**Finding the biaxial strain in the (100) plane that gives Cd4HgTe3Se2 (Imm2) a target in-plane stress**

Here we search for the biaxial strain in the (100) plane that brings the in-plane stress of Cd4HgTe3Se2 (Imm2) to 0.689 GPa within 0.070 GPa, using r2SCAN in VASP 6.6.1. Our choice is restricted to -1, -0.5, +0.5 and +1 %, because these are the only settings at which a run can be done.

We begin with -0.5 %, which gives -0.341 GPa.

So far the result is too low. We know that more stretching needs more tensile stress, and this tells us which side to move to. The next setting is +1 %, and it gives 0.693 GPa. With 0.693 GPa at +1 %, we are within range of 0.689 GPa, and the search ends after two runs.